The electron affinity is to be 3.29 eV, within 0.10 eV, for one of 14 films with (010) faces. Candidates are calculated singly with PBEsol, using the unnamed code. We begin with the band gap of each candidate, known from earlier calculations.

| candidate | crystal structure | film | band gap (eV) |
|---|---|---|---|
| Zn4CdTeSe4(010) | Imm2 | 4.1 Å | 1.5 |
| AlIn4Sb2P3(010) | Cm | 8.5 Å | 1.1 |
| Ga2In2BiP3(010) | Cm | 8.2 Å | 0.9 |
| Na2MnCl4(010) | Pbam | 5.9 Å | 1.8 |
| Ba2LaTaO6(010) | C2/m | 9.1 Å | 2.2 |
| In2O3(010) | Pbcn | 11.0 Å | 0.4 |
| Al2GaInSbAs3(010) | Cm | 6.2 Å | 0.2 |
| SiGeO4(010) | Cmmm | 12.3 Å | 2.4 |
| SrCaZn4P4(010) | C2/m | 4.0 Å | 1.6 |
| NaInI2(010) | – | 12 Å, Na at the surface | 1.4 |
| AlGa3As2P2(010) | Cm | 9.8 Å | 0.8 |
| ZnCdTe2(010) | Cm | 4.4 Å | 2.2 |
| NaLi2Sc3N3Cl3(010) | Cm | 10.0 Å | 2.5 |
| SrAgBiSe3(010) | P2_1/m | 10.4 Å | 1.4 |

In earlier results for films with (010) faces, the band gap and electron affinity mostly move in opposite directions, a larger band gap going with a smaller electron affinity. This shapes the choice.

The calculation for Ba2LaTaO6(010), taken first, gives 2.89 eV.

The result is too low, so a crystal with a smaller band gap comes next: Na2MnCl4(010), with a band gap of 1.8 eV. It gives 3.32 eV.

The result agrees with the target of 3.29 eV within the tolerance, so this is the crystal sought.